We now ask which of 9 crystals of space group Imm2 that contain oxygen has a density of 7.01 g/cm³, within 0.20 g/cm³, calculating the density for one candidate at a time with r2SCAN in VASP 6.6.1.

As a guide, the following table gives the known mean atomic mass of each candidate.

| candidate | mean atomic mass (u) |
|---|---|
| CsRbAl2As2O7 | 41.09 |
| HfTiTaO6 | 55.92 |
| ZrHfSi2O8 | 37.82 |
| HfTi2SnO8 | 43.41 |
| YGaCu2O4 | 43.71 |
| HfWSi2O8 | 45.54 |
| MgZn4O5 | 36.58 |
| HfTi2TaO8 | 48.60 |
| HfTaGeO6 | 58.67 |

Among crystals of space group Imm2 that contain oxygen, a higher mean atomic mass has mostly gone together with a higher density in earlier results. We use this trend to decide which candidate to try next.

1. Beginning with CsRbAl2As2O7, we find a density of 3.73 g/cm³.
2. As the last result is too low, we pick HfTaGeO6, whose mean atomic mass of 58.67 u is higher, and find 9.53 g/cm³.
3. If we draw a straight line through the last two results, the target falls at a mean atomic mass of roughly 51.03 u. The closest remaining candidate is HfTi2TaO8, at 48.60 u, which yields 7.09 g/cm³.

Since this is within the tolerance of the target, this crystal is the one we were looking for.